To find the pressure at which AlBN2 (P-3m1) had an effective electron mass of 0.69 mₑ, within 0.01 mₑ, a series of PBE+D3(BJ) calculations was run in VASP. Only the settings 0, 0.5, 1 and 2 GPa were available for the runs.

At 0 GPa, the first run gave 0.86 mₑ.
Since the first run was at the limit of the range and gave too high a value, every remaining candidate lay on one side of it. The following run used 1 GPa and returned 0.76 mₑ.
A straight line through the last two runs reached the target at about 1.70 GPa. The nearest available setting was 2 GPa, which gave 0.68 mₑ.
The search was therefore finished, having reached 0.69 mₑ within the tolerance.